**Tuning the change in volume per atom of GaBP2 (P-4m2) by pressure**

This search concerns GaBP2 (P-4m2): which pressure gives a change in volume per atom of -9.47 %, within 0.60 %? Each run is a PET-OMat-S calculation in UPET. Only the settings 5, 10, 15 and 20 GPa are available, so the search is limited to these values.

The search opens with a run at 10 GPa, which gives -7.68 %. That is too high. One run does not show which way to go, so a second run follows at 5 GPa. It gives -4.17 %. Wrong direction. Going to the other side, at 20 GPa, gives -13.18 %. Following a straight line through the two latest results, the target should lie near 13.8 GPa. The run at 15 GPa, the nearest setting, gives -10.62 %. No setting meets the tolerance. The target -9.47 % falls between 10 GPa and 15 GPa, two neighbouring settings, and the closer of the two is 15 GPa at -10.62 %. Interpolating linearly between them gives about 13.0 GPa.

The table below lists all runs described above, in the order in which they were made.

| pressure (GPa) | change in volume (%) |
|---|---|
| 10 | -7.68 |
| 5 | -4.17 |
| 20 | -13.18 |
| 15 | -10.62 |